At which biaxial strain in the (0001) plane does the static permittivity of BaPbF6 (R-3m) come to 12.3, within 0.1? Calculations with PBEsol in VASP 6.6.1 are used to answer this. Runs can be performed at -0.8, 0, +0.8 and +1.6 %, and at no other setting.

Starting at +1.6 %, the calculation returns 13.3. The first run used the extreme setting at one end of the available range, and its value was already too high. Only settings on one side of it could therefore bring the value down, and the next run used 0 %, which gave 11.5. From a straight line through the two latest runs, the target lies at about +0.71 %. The nearest setting available is +0.8 %. It gives 12.3. This meets the target within the tolerance. In total, three runs were needed.